To find the biaxial strain in the (10-10) plane at which PtS2 (CdI2 type) has a density of 7.64 g/cm³ (within 0.02 g/cm³), I did a series of HSE06+D3 runs with VASP. Bear in mind that the only settings available for runs are 0, +1, +2 and +3 %.

A first calculation at 0 % came out at 7.77 g/cm³.

Because stretching a crystal usually lowers its density, a value that is too high tells you which side of the range to search. I therefore went to +1 % and got 7.65 g/cm³.

That falls within the tolerance, so no further runs were needed.